### Progress on adjusting biaxial strain in the (001) plane to bring the bulk modulus of PtS (P4_2/mmc) to a target value

The question for PtS (P4_2/mmc) is at which biaxial strain in the (001) plane its bulk modulus reaches 159.76 GPa, within 0.70 GPa. We answer it with PBEsol calculations in Quantum ESPRESSO 7.5. The available settings are -3, -2, -1 and 0 %, and any answer must come from this list.

A first run at 0 % yields 149.98 GPa. The first run already used the setting at the end of the range, and its value came out too low. Only settings on one side remain, so the next run used -1 %, which gave 155.01 GPa. A straight line through the last two runs reaches the target at about -1.9 %. The nearest setting available is -2 %, and it gives 159.84 GPa. That result falls inside the tolerance, and the search ends after three runs.